The question is at which pressure the lattice parameter c of Ba3P (P6_3/mcm) reaches 7.84 Å, to within 0.05 Å. We answer it by calculation with r2SCAN+SOC in the unnamed code. We should keep in mind that runs can only be made at the following settings: 0, 2, 4 and 6 GPa.

The first calculation is done at 0 GPa. It gives 8.10 Å.
The value so far is too high. Since pressure usually shortens the lattice parameters, the next setting should lie on the side this indicates, and so we take 2 GPa, which gives 7.81 Å.
This result is within the tolerance, so the search is finished.